# How the share of Si replaced by Fe sets the lattice parameter a of SiO2 (P4_12_12)

The question here is at which share of Si replaced by Fe the lattice parameter a of SiO2 (P4_12_12) comes to 4.8952 Å, to within 0.0040 Å. Calculations with r2SCAN in the unnamed code are used to find it. Only the following settings can be computed: 0, 6.25, 12.5 and 25 %.

A first run at 0 % gives a value of 4.9843 Å. Too high at the first, end-of-range setting. That leaves settings on one side only. The next, 6.25 %, gives 4.9722 Å.

The direction was right, but the target is not yet reached. Going on to 12.5 %, we obtain 4.9678 Å. That step helped, though not enough, so we continue to 25 %. The result there is 4.8970 Å. Since this falls within the tolerance, the search ends after four runs.